Search for a target refractive index among crystals of three elements

Among 14 crystals of three elements, we searched for one with a refractive index of 1.689 to within 0.040. Each candidate was calculated in turn with LDA as implemented in VASP. Previous calculations give the band gap of all candidates. They are summarised in the table that follows.

\begin{tabular}{lrr}
\hline
candidate & structure & band gap (eV) \\
\hline
Na5Li3Te4 & P-43m & 2.4 \\
K3NaS2 & Fd-3m & 1.7 \\
Li2SiO3 & Cmc2\_1 & 5.4 \\
Ca2CdO3 & P-3m1 & 2.6 \\
ZrSiO4 & Cmmm & 1.3 \\
BaLiH3 & cubic perovskite & 2.1 \\
Cs2ICl & R-3m & 3.8 \\
ScAlO3 & R3c & 4.7 \\
NaLaO2 & R-3m & 4.1 \\
CsYTe2 & R-3m & 1.0 \\
Al3As2P & I-4m2 & 1.3 \\
HfSi2N4 & R3m & 2.3 \\
LiICl2 & R-3m & 1.4 \\
ZrGe3O8 & P2/m & 1.5 \\
\hline
\end{tabular}

Among crystals of three elements, a larger band gap mostly goes with a lower refractive index, according to earlier results. We use this to guide the search.

LiICl2 was calculated first and gave a refractive index of 1.849.

The last result exceeded the target. We therefore moved to a larger band gap and calculated BaLiH3 (2.1 eV), obtaining 2.335.

BaLiH3 did not follow the rule of thumb, since its result lay further from the target. The band gap is thus only a partial guide. With the result above the target, we turned to ScAlO3, whose band gap of 4.7 eV is larger. It yielded 2.055.

Since the value was above the target, we chose a crystal with a larger band gap. The choice was Li2SiO3, at 5.4 eV, which gave 1.656.

It is therefore the crystal that was looked for. The search required four runs.